This search looks among 10 crystals that contain zirconium for one with a density of states near the Fermi level of 0.40 states/eV per atom, within 0.03 states/eV per atom. Candidates are calculated one by one with LDA in VASP 6.6.1.

We start from known values of the mean nearest-neighbour distance. Earlier calculations give them for all candidates, as listed below.

| candidate | structure | mean nearest-neighbour distance (Å) |
|---|---|---|
| ZrAs | rock salt | 2.69 |
| ZrW3Si5 | Cm | 2.55 |
| ZrCrN2 | R-3m | 2.11 |
| Sc2ZrAs2Se2 | Pmmm | 2.65 |
| ZrTa2Fe | P4/mmm | 2.70 |
| Zr3HfAl2C2 | P3m1 | 2.44 |
| Zr2Ni | I4/mcm | 2.65 |
| Zr5CN4 | R-3m | 2.27 |
| ZrTiSi4 | Amm2 | 2.51 |
| Zr2HfSe6 | P-3m1 | 2.74 |

We choose candidates using a trend in earlier results for crystals that contain zirconium. In these, the density of states near the Fermi level is mostly higher when the mean nearest-neighbour distance is larger. The search begins with Zr5CN4. Its density of states near the Fermi level is 0.30 states/eV per atom. Too low. A crystal with a larger mean nearest-neighbour distance is next. ZrTiSi4 has 2.51 Å and gives 0.23 states/eV per atom. Against the rule of thumb, ZrTiSi4 gives a value further from the target. The mean nearest-neighbour distance does not tell the whole story. We continue. Since the value is too low, we move to a larger mean nearest-neighbour distance. The candidate is Zr2Ni (2.65 Å), which gives 0.98 states/eV per atom. A linear estimate from the last two results gives a mean nearest-neighbour distance of about 2.54 Å. The closest remaining candidate is ZrW3Si5, at 2.55 Å. It gives 0.40 states/eV per atom. This crystal is the one we looked for. The search ends here.